This section finds the biaxial strain in the (001) plane that gives Sc4InN5 (Immm) a density of 5.050 g/cm³. The tolerance is 0.020 g/cm³. r2SCAN calculations in VASP are used. The choice of setting is limited to -1.5, 0, +1.5 and +3 %.

At 0 %, the first run gives 5.167 g/cm³.

The last result is too high, and stretching a crystal usually lowers its density. The next setting is +3 %. It yields 4.937 g/cm³.

A linear estimate from the last two runs puts the target near +1.5 %. We run at +1.5 %, the closest setting, and get 5.052 g/cm³.

This is within the tolerance, so the search ends.